**The minimum direct gap of crystals that contain phosphorus: a search for a given value**

Calculations with HSE06 in VASP are performed on one candidate at a time to find which of 14 crystals that contain phosphorus has a minimum direct gap of 0.607 eV, within 0.100 eV.

For all candidates the mean atomic mass is available beforehand, as given below.

```
candidate           mean atomic mass (u)
CuPN2 (I-42d)                         31
Al3InP4 (Amm2)                        40
Ca8Bi3PO2 (Amm2)                      72
Ba4P2O (Cmce)                         90
Al8Ga2Sb5AsP4 (C2)                    58
Ba4BiPO (I4mm)                       115
ZnAlPS (R3m)                          39
Al3B3SbP2N3 (P31m)                    28
AlGaAsP (Pmm2)                        51
Mg3PN (Pm-3m)                         24
MgVPO6 (Cm)                           22
Al5InP6 (P3m1)                        36
InHgPSe (R3m)                        106
BaAgP (P6_3/mmc)                      92
```

Earlier results for crystals that contain phosphorus show that those with a higher mean atomic mass mostly have a smaller minimum direct gap. This trend was used to guide the choice of candidates.

Calculation of AlGaAsP as the first candidate yields 2.174 eV. This result is too high, so a crystal with a higher mean atomic mass is taken next: InHgPSe, with a mean atomic mass of 106 u. It gives 0.635 eV. The target of 0.607 eV is reached within the tolerance, and the search was completed after two runs with this crystal.